### Searching among crystals of space group Pm-3n for a crystal with a given lattice parameter a

The task is to pick from 9 crystals of space group Pm-3n one whose lattice parameter a is 5.2715 Å, to within 0.0100 Å. I run vdW-DF-cx calculations in SIESTA for one candidate after another. The table lists the mean atomic mass, which I already have for all candidates.

\begin{tabular}{lr}
\hline
candidate & mean atomic mass (u) \\
\hline
Ti3Cu & 51.79 \\
Ta3Au & 184.95 \\
Ti3Pd & 62.51 \\
Ta3Sb & 166.15 \\
Zr3Au & 117.66 \\
Ti3Ir & 83.96 \\
V3Au & 87.45 \\
Nb3Au & 118.92 \\
Ga3Au & 101.53 \\
\hline
\end{tabular}

Among crystals of space group Pm-3n, a higher mean atomic mass has mostly gone with a larger lattice parameter a in earlier results, and this guides my choice. My first choice is Ti3Pd, which gives 5.0087 Å. Since that falls short, I pick Zr3Au, with the higher mean atomic mass of 117.66 u. Its result is 5.4646 Å. I draw a straight line through the last two results. It meets the target at a mean atomic mass near 94.30 u, so I take V3Au, with 87.45 u, and get 4.8280 Å. A straight line through the last two results puts the target at a mean atomic mass of about 108.50 u. Of the crystals left, Ga3Au comes nearest (101.53 u), and it gives 5.2672 Å. This is the crystal I was looking for, found after four runs.